We sought the biaxial strain in the (001) plane at which the strain normal to the plane of GaAlAs2 (P-4m2) reaches 2.0 %, within 0.2 %. The strain normal to the plane was calculated with PBEsol in GPAW. Only -2, -1, +1 and +2 % are available as settings for the runs.

We started at +1 %. This gives -1.0 %. It is known that a crystal that is stretched in a plane usually gets thinner across it. The result so far was too low, so the next setting was -2 %. This gave 1.9 %. This is within the tolerance, and the search ends.